## Dependence of the mean nearest-neighbour distance of SiC (wurtzite) on shear strain between [11-20] and [1-100]

At what shear strain between [11-20] and [1-100] does the mean nearest-neighbour distance of SiC (wurtzite) reach 1.8688 Å within 0.0010 Å? Runs with r2SCAN in the unnamed plane-wave code settle this. Calculations are available only at 0, +2.25, +4.5 and +6.75 %, so the answer must be chosen from these settings.

Starting at 0 % gives 1.8830 Å. The value from the first run, made at a limiting setting, exceeds the target. The search therefore continues on the only side left, where +4.5 % gives 1.8684 Å. This agrees with the target of 1.8688 Å within the tolerance, so the search ends after two runs. Interpolation between the runs puts the exact value of 1.8688 Å at about +4.38 %.